MnCoAs2 (Pmn2_1): pressure needed for a given density

At which pressure does the density of MnCoAs2 (Pmn2_1) reach 8.139 g/cm³, within 0.040 g/cm³? PBE calculations in GPAW answer this. The entries for this crystal cover 0, 4, 8, 12 and 16 GPa and no other settings.

The first run, at 0 GPa, gives 7.910 g/cm³.

The current result is too low, and pressure raises the density. The search therefore moves to 8 GPa. This gives 8.339 g/cm³.

A straight line through the last two runs reaches the target at about 4.3 GPa. The nearest available setting, 4 GPa, gives 8.141 g/cm³.

The result meets the target of 8.139 g/cm³ within the tolerance. The search is complete.